# Which thickness of a film with (0001) faces yields the wanted electron affinity in AlGaO3 (R-3)

At what thickness of a film with (0001) faces does the electron affinity of AlGaO3 (R-3) reach 3.199 eV, within 0.006 eV? Calculations with WC in GPAW answer this. All crystal structures had been relaxed with PBE before these calculations. Calculations can be done for 4.5, 8.9, 13.4 and 17.9 Å and for no other setting.

We start at 4.5 Å and get 3.275 eV. The value from the first run is too high. That run used an extreme setting, so every remaining setting lies on one side. We try 13.4 Å next and get 3.165 eV. The runs at 4.5 Å and 13.4 Å lie on either side of the target. A run at 8.9 Å, between them, gives 3.201 eV. That is within the tolerance, so no further run is needed. Total: three runs.

Here are all the runs, in the order they were done.

```
thickness (Å)  electron affinity (eV)
4.5                             3.275
13.4                            3.165
8.9                             3.201
```